## Finding the pressure at which Al3GaTe4 (I422) reaches the wanted lattice parameter a

The question here is at which pressure the lattice parameter a of Al3GaTe4 (I422) reaches 7.88 Å, within 0.02 Å. I answered it with PBEsol calculations in VASP 6.6.1. I should say that runs are possible at 0, 1.5, 3 and 6 GPa and at nothing in between.

The first run was at 0 GPa, with a result of 8.01 Å. Up to now the value is too high. It is known that pressure usually shortens the lattice parameters. Following that, the search moves on to 3 GPa, where the result is 7.75 Å. Going by a straight line through the last two points, the target should be reached near 1.5 GPa. The nearest available setting, 1.5 GPa, gave 7.87 Å. That meets the target within the tolerance, so there was no need to go further. In all, the search used three runs.

The runs described so far are listed below in the order they were made.

| pressure (GPa) | a (Å) |
|---|---|
| 0 | 8.01 |
| 3 | 7.75 |
| 1.5 | 7.87 |